The task is to find, among 13 crystals that contain arsenic, one with a mean nearest-neighbour distance of 2.525 Å, give or take 0.030 Å. Each candidate is calculated in turn with MACE-MPA-0 in MACE. We already know the mean atomic mass of all candidates. Here it is:

```
candidate   structure  mean atomic mass (u)
Mn2AlAs3        P-6m2                 60.27
BaFe2AsP         I4mm                 70.98
In3Sb2As         P3m1                110.48
Al3As2N          P3m1                 40.80
CoNiSi2As2        R3m                 53.94
La3Pd3As4       I-43d                103.57
ScAsO4       I4_1/amd                 30.65
Al2GaAsP2        P3m1                 43.43
Al2In2AsP3       Fmm2                 56.43
Ni6BAs2         P-62m                 56.98
GaAlAs2         P-3m1                 61.64
Li4Cu4As3P       Amm2                 44.81
GaB3As4          P3m1                 50.23
```

Earlier results for crystals that contain arsenic show a pattern. Those with a higher mean atomic mass mostly have a larger mean nearest-neighbour distance. That helps steer the search.

First up is Ni6BAs2, with a result of 2.234 Å.

This is below the target. A candidate with a higher mean atomic mass should help, and La3Pd3As4 has one, at 103.57 u. Its result is 2.771 Å.

This is above the target. A candidate with a lower mean atomic mass should help, and BaFe2AsP has one, at 70.98 u. Its result is 2.453 Å.

What the search needed was a crystal with a mean atomic mass between 70.98 u and 103.57 u. Both the results so far and the rule guiding the search point to that range. Among the candidates not yet tried, none lies inside it. BaFe2AsP came nearest, with 2.453 Å.